The target is a longitudinal speed of sound of 4.567 km/s ± 0.005 km/s for Li3Sb (Fm-3m). The strain along [110] under uniaxial stress is varied and each setting is evaluated with PBEsol in Quantum ESPRESSO 7.5. Calculations are available only at the following settings: -1.6, -0.8, +0.8 and +1.6 %.

Starting at +1.6 %, the calculation returns 4.461 km/s. An extreme setting was tried first. Its result was too low, which leaves only the settings on one side of it. Of these, -0.8 % is run next and gives 4.538 km/s. A linear fit to the two most recent results places the target near -1.70 %. At -1.6 %, the nearest setting available, the result is 4.564 km/s. With this result inside the tolerance, the search concludes after three runs.